We looked for the biaxial strain in the (110) plane at which the mean nearest-neighbour distance of Ga5Sb4As (I-4m2) comes to 2.6428 Å, give or take 0.0010 Å. All runs were done with MACE-MPA-0 in MACE 0.3.16. Keep in mind that results exist only at -1, 0, +1 and +2 %.

At 0 %, the first result is 2.6355 Å. The value so far is too low. Since stretching a crystal usually moves its atoms apart, the next setting to try is +2 %, which gives 2.6511 Å. Going by a straight line through the last two runs, the target should be at about +0.9 %. Running at the nearest setting, +1 %, gives 2.6432 Å. That is within the tolerance, so the search stops here.